To find the biaxial strain in the (0001) plane that brings the strain normal to the plane of CoO (R-3m) to 1.0 % (within 0.1 %), a series of PBEsol calculations was run in SIESTA. Runs are available only at -1, -0.5, +0.5 and +1 %.

First, at +0.5 %: -0.5 %.

At this stage the value is too low. Given that a crystal that is stretched in a plane usually gets thinner across it, -1 % is the setting to try. It returns 1.0 %. Since this is within tolerance, the search ends after two runs.